You vary the thickness of a film with (100) faces for NiCu5 (C2/m) until its mean nearest-neighbour distance comes to 2.424 Å within 0.002 Å. The calculations run in VASP with PBEsol. For this task, you pick your runs from 3.8, 7.5, 11.3 and 15 Å and from nothing else.

The first run, at 11.3 Å, gives 2.456 Å. This lies too high. To learn which way the value moves, a second run at 3.8 Å follows, giving 2.425 Å. The value is within the tolerance, and the search ends after two runs.